We searched for the biaxial strain in the (0001) plane at which Hf2CN4 (P-3m1) had a volume per atom of 12.788 Å³, allowing a deviation of 0.020 Å³. All runs used r2SCAN in the unnamed plane-wave code. We restricted ourselves to 0, +1, +2 and +3 %, because no calculations could be carried out at any other setting.

We began with a run at 0 %, which gave 12.289 Å³. We were too low at this stage. Since stretching a crystal usually gives it more volume, we moved to +2 %, on the side that should correct this. That run gave 12.615 Å³. From the last two points, a straight line gave about +3.1 % for the target. The nearest available setting was +3 %. It gave 12.777 Å³. That result fell within the tolerance of the target, and we ended the search after three runs.